# Search over biaxial strain in the (0001) plane for a target band gap of ZrSiC2 (P3m1)

At which biaxial strain in the (0001) plane does the band gap of ZrSiC2 (P3m1) reach 0.53 eV, within 0.04 eV? Calculations with r2SCAN in VASP 6.6.1 are used to find it. Only the settings -4.5, -3, -1.5 and 0 % are available for runs.

The search begins at 0 %, which gives 1.12 eV. The value from the first run, taken at a range limit, exceeds the target. The search continues on the one open side with -1.5 %, which gives 0.82 eV.

The last two results, joined by a straight line, reach the target at about -2.9 %. At -3 %, the nearest available setting, the result is 0.54 eV. This is within the tolerance, and the search ends after three runs.

The following table gives all runs in the order in which they were carried out.

```
strain (%)  band gap (eV)
0                    1.12
-1.5                 0.82
-3                   0.54
```